How we set the volume per atom of CdHgTeS (P3m1) by changing the biaxial strain in the (11-20) plane

We wanted to find the biaxial strain in the (11-20) plane at which CdHgTeS (P3m1) had a volume per atom of 29.26 Å³, give or take 0.02 Å³. For that we ran LDA in CP2K. Only the settings 0, +0.5, +1 and +1.5 % are admissible for the calculations.

Our first try was at 0 %, which came out at 29.00 Å³.

At this point the value was too low. We knew that stretching a crystal usually gives it more volume, so we moved to +1 %, which gave 29.26 Å³. That fell inside the tolerance, and we were done after two runs.